### Searching films that contain germanium for a chosen minimum direct gap

We searched 13 films that contain germanium for one with a minimum direct gap of 3.743 eV, within 0.070 eV, computing the minimum direct gap of each candidate in turn with PBE in VASP 6.6.1. For each candidate the mean nearest-neighbour distance is already known from earlier calculations:

| candidate | crystal structure | film | mean nearest-neighbour distance (Å) |
|---|---|---|---|
| GeSnO4(010) | Pmn2_1 | 9.3 Å | 1.9409 |
| GeSnN2(010) | Ima2 | 7.8 Å | 1.9237 |
| Ge2BiSbTe5(010) | Cm | 6.2 Å | 2.8008 |
| MgGeO3(001) | C2/m | 5.9 Å | 1.9056 |
| SrCdGeTe4(100) | – | 13 Å, Te at the surface | 2.7828 |
| In2Ge2O7(110) | C2/m | 15.9 Å | 1.8427 |
| ScAuGe(110) | half-Heusler | 4.4 Å | 2.6550 |
| Al4GeO8(001) | C2/m | 15.2 Å | 1.8013 |
| TiGeO4(010) | Cmmm | 16.3 Å | 1.8971 |
| SiGeO4(001) | P2/c | 4.7 Å | 1.6502 |
| Ge4SnTe4S(11-20) | R3m | 8.4 Å | 2.7232 |
| Ge2Sn2Te3Se(010) | Cm | 10.8 Å | 2.7647 |
| Sr3Cd3Ge3Te8S4(100) | – | 13 Å, S at the surface | 2.6530 |

For films that contain germanium, earlier results show a smaller minimum direct gap mostly where the mean nearest-neighbour distance is larger, so this trend guides the search.

A first calculation for Ge2Sn2Te3Se(010) yields a minimum direct gap of 0.687 eV.

Since the result is too low, we chose SiGeO4(001), whose mean nearest-neighbour distance is smaller at 1.6502 Å, and obtained 3.715 eV.

With this the target of 3.743 eV is met within the tolerance, and this crystal is the answer.